Calculations with r2SCAN in the unnamed plane-wave code are used to identify, among 15 crystals that contain gold, a crystal with a phonon-limited resistivity at 300 K of 6.02 μΩ cm, within 0.80 μΩ cm. Candidates are taken one at a time. Values of Drude plasma energy from earlier calculations are available for all candidates and are given below.

| candidate | Drude plasma energy (eV) |
|---|---|
| AuPt3 (I4/mmm) | 5.96 |
| InAu3 (I4/mmm) | 8.26 |
| TiAu (P4/nmm) | 4.08 |
| BaAu2 (P6/mmm) | 4.18 |
| AuPd (P4/mmm) | 6.56 |
| InAu3 (Pmm2) | 7.73 |
| In4CuAu (P4/mmm) | 7.45 |
| Y3Zn2Au (P4/mmm) | 3.80 |
| MgAu (CsCl type) | 8.99 |
| BaIn2AuGe (I4mm) | 4.34 |
| Cu4AuSn (F-43m) | 7.29 |
| BaAuSi2Ge (I4mm) | 4.95 |
| AuSn (NiAs type) | 7.49 |
| Ag2Au (Cmcm) | 8.04 |
| Cu3Au (Cu3Au type) | 7.60 |

Earlier results for crystals that contain gold show that a higher Drude plasma energy mostly goes with a lower phonon-limited resistivity at 300 K. This tendency guided the choice of candidates. The search begins with Y3Zn2Au, which gives 45.20 μΩ cm. The result lies above the target, so MgAu, whose Drude plasma energy is higher at 8.99 eV, is calculated next. It yields 5.84 μΩ cm. This crystal is therefore the one sought.